Goal: find, among 12 films that contain calcium, a crystal whose density of states near the Fermi level is 0.77 states/eV per atom within 0.02 states/eV per atom. Calculations use PBEsol in VASP, one candidate at a time.

Previous calculations give these mean nearest-neighbour distances for the candidates.

| candidate | crystal structure | film | mean nearest-neighbour distance (Å) |
|---|---|---|---|
| Ba4Ca6N5(11-20) | – | 9 Å, Ba at the surface | 2.34 |
| CaFe2AsP(100) | I4mm | 7.7 Å | 2.34 |
| SrCaVO4(001) | – | 13 Å, Ca at the surface | 2.08 |
| SrCaCd2(110) | – | 11 Å, Ca at the surface | 3.25 |
| Ca2ZnAg(010) | Amm2 | 8.1 Å | 2.85 |
| Ca2P(10-11) | R-3m | 7.1 Å | 2.74 |
| Ca2CdHg(110) | – | 10 Å, Cd at the surface | 3.17 |
| CaSi2(10-11) | R-3m | 6.5 Å | 2.56 |
| Ca2GaAg(010) | Amm2 | 8.2 Å | 2.85 |
| CaGa(100) | Cmcm | 5.9 Å | 2.83 |
| Ca2Y(001) | – | 8 Å, Ca at the surface | 3.52 |
| CaMg2(10-10) | P6_3/mmc | 10.8 Å | 3.21 |

Within films that contain calcium, earlier results mostly pair a larger mean nearest-neighbour distance with a higher density of states near the Fermi level. The selection follows this. Starting with Ca2P(10-11), the result is 0.45 states/eV per atom. Below target, so the next pick is Ca2CdHg(110), whose mean nearest-neighbour distance, 3.17 Å, is larger. Result: 0.77 states/eV per atom. Close enough to 0.77 states/eV per atom. This crystal is the one, found after two runs.